## Crystals that contain tungsten selected by volume per atom

Which of 10 crystals that contain tungsten has a volume per atom of 20.5 Å³, to within 0.4 Å³? The volume per atom is obtained candidate by candidate from PET-MAD-S 1.6+D3(BJ) calculations in UPET.

The table below lists the candidates together with their known mean atomic mass.

<table>
<tr><th>candidate</th><th>structure</th><th>mean atomic mass (u)</th></tr>
<tr><td>WAsBr</td><td>P6_3mc</td><td>112.9</td></tr>
<tr><td>Cu2WSe2S2</td><td>Cmm2</td><td>76.1</td></tr>
<tr><td>W4Te3Se5</td><td>P3m1</td><td>126.1</td></tr>
<tr><td>Sr2MgWO6</td><td>P4/mcc</td><td>47.9</td></tr>
<tr><td>W2SnSe2S4</td><td>Cm</td><td>85.8</td></tr>
<tr><td>HfWO4</td><td>P2_1</td><td>71.1</td></tr>
<tr><td>WMoSe2S2</td><td>Pm</td><td>83.6</td></tr>
<tr><td>W2TeSe3</td><td>Imm2</td><td>122.0</td></tr>
<tr><td>WMoS4</td><td>C2/m</td><td>68.0</td></tr>
<tr><td>W2MoS6</td><td>P3m1</td><td>72.9</td></tr>
</table>

The choice of candidates rests on a trend seen in earlier results for crystals that contain tungsten, where a higher mean atomic mass mostly comes with a larger volume per atom.

The initial calculation, for WMoS4, yields 17.9 Å³.

The value lies below the target. The search therefore moves to WMoSe2S2, with a higher mean atomic mass of 83.6 u, and obtains 19.1 Å³.

As the result falls short of the target, the next candidate has a higher mean atomic mass. This is W2SnSe2S4, at 85.8 u, which gives 20.6 Å³.

This crystal thus meets the target of 20.5 Å³ within the tolerance and ends the search after three runs.